It was to be found at which strain along [0001] under uniaxial stress the minimum direct gap of Si3Ge (P3m1) comes to 1.058 eV, within 0.010 eV. For this, calculations were run with G0W0@PBE in VASP. Structural relaxation had been carried out beforehand with PBE. The answer has to be looked for among -1.6, -0.8, 0, +0.8 and +1.6 %, since runs are possible at these settings only.

The first run, at +1.6 %, gave 1.325 eV. Since the first run already used an extreme setting and its value came out too high, the search could only continue in one direction. The next run was made at 0 %, which gave 1.206 eV. The last two runs, joined by a straight line, reach the target at about −1.99 %. The run at −1.6 %, the nearest available setting, gave 1.061 eV. This agrees with the target of 1.058 eV within the tolerance. In total, three runs were made.